## Search over strain along [001] under uniaxial stress for a target volume per atom of CaF2 (fluorite)

The target was a volume per atom of 13.09 Å³, within 0.01 Å³, for CaF2 (fluorite), to be reached by choosing the strain along [001] under uniaxial stress. The calculations were done with PBEsol+D3(BJ) in Quantum ESPRESSO 7.5. Runs were possible only at 0, +0.5, +1 and +1.5 %.

The first calculation was done at 0 % and gave 12.98 Å³. The last value was too low. The next setting, +0.5 %, was taken from the side indicated by the fact that stretching a crystal usually gives it more volume, and the run gave 13.02 Å³.

A straight line through the last two runs reached the target at about +1.38 %. The nearest available setting was +1.5 %, which gave 13.09 Å³. The result matched the target of 13.09 Å³ within the tolerance, and no further runs were made.